The question is which of 9 crystals of space group Pmm2 that contain tungsten has a lattice parameter b of 4.39 Å, within 0.06 Å. I calculate the lattice parameter b with revTPSS in VASP, one candidate at a time. The table below gives the known mean atomic mass of each candidate.

```
candidate  mean atomic mass (u)
AgIrW2                      167
NbWC2                        75
PtIrW2                      189
ZrWC2                        75
VWC2                         65
TaWC2                        97
HfWC2                        97
Al3Ru2W3                    104
WMoN2                        77
```

My choice follows a trend from earlier results for crystals of space group Pmm2 that contain tungsten: a higher mean atomic mass mostly means a larger lattice parameter b.

The first candidate is WMoN2, with a lattice parameter b of 2.88 Å. The value lies below the target, which points to a higher mean atomic mass. The next candidate is AgIrW2, with 167 u, and it yields 4.48 Å. The value lies above the target, which points to a lower mean atomic mass. The next candidate is Al3Ru2W3, with 104 u, and it yields 4.35 Å. The result meets the target value 4.39 Å, so this is the crystal I was looking for.